### Finding the share of In replaced by Al that gives In2O3 (C2/m) a chosen band gap

The aim is to find the share of In replaced by Al at which In2O3 (C2/m) has a band gap of 2.141 eV, to within 0.200 eV. Each trial setting is calculated with PBE using SIESTA. Runs are available at 0, 25, 50, 75 and 100 % and at no other settings.

The search opens with a run at 25 %, which gives 0.921 eV. That is below the target. To learn which way to go we need a second point, and at 50 % the result is 2.213 eV. This is within the tolerance, so the search is complete.